**Finding the thickness of a film with (11-20) faces that gives Al2SbP (P3m1) a target ionisation energy**

At which thickness of a film with (11-20) faces does Al2SbP (P3m1) attain an ionisation energy of 5.315 eV, within 0.030 eV? LDA calculations in VASP address this. Before the present calculations, each structure was relaxed with r2SCAN. Runs are available at 6.1, 10.2, 14.3 and 18.4 Å and at no intermediate values.

At 10.2 Å, the initial calculation yields 5.146 eV. This is too low, and one run does not indicate the direction, so a second run at 6.1 Å follows. It gives 5.313 eV. The result agrees with the target of 5.315 eV within the tolerance, and the search is complete.